The question is at which strain along [0001] under uniaxial stress the density of HfSeS (P3m1) reaches 6.411 g/cm³, within 0.010 g/cm³. I answer it with optB88-vdW calculations in CP2K 2026.2. My runs are limited to 0, +1.5, +3 and +4.5 %.

The first run, at +1.5 %, gives 6.590 g/cm³. Status: the value is too high. From physics, stretching a crystal usually lowers its density. I therefore ran +3 % next, which returned 6.502 g/cm³. A straight line through the last two runs reaches the target at about +4.6 %. The nearest available setting is +4.5 %, which gives 6.415 g/cm³. That meets the target within tolerance. I ended the search after three runs.

For reference, I have collected all runs in the table that follows, in the order in which they were made.

```
strain (%)	density (g/cm³)
1.5	6.590
3	6.502
4.5	6.415
```